## On the choice of biaxial strain in the (0001) plane that gives NiCu3Pt2 (P-3m1) a desired in-plane stress

Calculations with MACE-MPA-0 in MACE 0.3.16 are used to determine the biaxial strain in the (0001) plane at which NiCu3Pt2 (P-3m1) attains an in-plane stress of −3.866 GPa, to within 0.700 GPa. Runs are possible at no settings other than -2, -1, +1 and +2 %, so the question can be answered only to within the spacing of this set.

Starting at −2 %, one obtains −8.150 GPa. It is known that more stretching needs more tensile stress. With the current value too low, this fixes the side on which the search must continue, and the run with +1 % returned 3.226 GPa. Drawing a straight line through the last two points, one expects the target near −0.9 %. The run at −1 %, the nearest setting to this, yields −3.753 GPa. This lies within the tolerance, and the search ends here.